For Si2GeSn3N8 (Pm), what biaxial strain in the (010) plane gives a minimum direct gap of 1.283 eV within 0.020 eV? Calculations with PBE, done in VASP 6.6.1, will tell us. Keep in mind that the search is limited to the settings -1.6, -0.8, 0, +0.8 and +1.6 %, because runs can only be carried out at these.

To start, we try -1.6 %, which gives 1.384 eV.

With the starting setting at one extreme and its result too high, the remaining options all lay in one direction. Following that direction, 0 % was run next and gave 1.175 eV.

From a linear estimate based on the last two runs, about -0.83 % should reach the target. The closest setting available is -0.8 %, giving 1.292 eV.

This result meets the target within the tolerance, so we stopped the search at this point.